This section describes a search among 13 films with (11-20) faces for an ionisation energy of 5.13 eV, with a tolerance of 0.10 eV. Calculations are performed with PBE in CP2K 2026.2, one candidate at a time. These calculations were performed on structures that had already been relaxed at the PBEsol level. The following table lists the band gap of every candidate, as known from earlier calculations.

```
candidate           crystal structure                    film  band gap (eV)
SiGe2(11-20)                     P3m1         5.9 Å, H-capped          1.502
GaInO3(11-20)                     R3c                   7.9 Å          1.451
CsRbTiF6(11-20)                  P3m1                  12.1 Å          4.516
SrCaAl4Si4(11-20)                   –  8 Å, Sr at the surface          0.355
Al2Ga2InAs5(11-20)                R3m                   4.1 Å          1.684
Si5Ge(11-20)                     P3m1         5.8 Å, H-capped          1.549
GeSn2Te2S(11-20)                 P3m1                   8.4 Å          0.636
Ge(11-20)                         R-3        12.3 Å, H-capped          0.289
CaAl2Si2(11-20)                     –  8 Å, Ca at the surface          0.458
In2SbP(11-20)                     R3m                   4.4 Å          1.484
LiAlO2(11-20)                    R-3m                   8.4 Å          3.550
Y4SeC2S(11-20)                      –   7 Å, S at the surface          0.793
SiGe(11-20)                      R-3m         5.9 Å, H-capped          1.551
```

The choice of candidates is guided by earlier results for films with (11-20) faces, in which a larger band gap mostly goes with a higher ionisation energy. For CaAl2Si2(11-20), the first candidate, the calculated ionisation energy is 4.08 eV. A larger band gap is sought in the next candidate because the last result lies below the target. This leads to In2SbP(11-20), with 1.484 eV, which gives 5.07 eV. This is within the tolerance around the target of 5.13 eV, so this crystal is the one sought. The search is ended after two runs.